## Exercise: adjusting the share of As replaced by Sb to set the volume per atom of Ga5InAs3P3 (Pm)

At what share of As replaced by Sb does the volume per atom of Ga5InAs3P3 (Pm) reach 26.1 Å³, to within 0.1 Å³? We answer this with calculations using PET-OMat-S in UPET. Calculations are possible at 0, 33.3, 66.7 and 100 %, but not at any setting in between.

The first calculation is made at 0 % and gives 23.2 Å³. At the extreme setting the value is too low. With no setting further out to try, the search has to continue on the opposite side, and 33.3 % is the next candidate. Its result is 24.2 Å³.

A linear estimate from the last two runs puts the target at about 97 %. The nearest setting we can use is 100 %, giving 26.1 Å³. As this falls within the tolerance, we stop the search, having made three runs in total.